This section determines the biaxial strain in the (001) plane at which B4PN3 (Cm) has a density of 3.36 g/cm³, to within 0.01 g/cm³, using PBEsol calculations in Quantum ESPRESSO. I could run the calculations only at the following settings: -1.5, -0.75, 0, +0.75 and +1.5 %.

I began at −1.5 %, which gave 3.39 g/cm³.

The last result was too high, and because stretching a crystal usually lowers its density, the following run used 0 %. It returned 3.32 g/cm³.

According to a linear estimate, the target lies at about −0.86 %. The run at −0.75 %, as close to this as the settings allow, gave 3.36 g/cm³.

With this value inside the tolerance, I ended the search, having made three runs.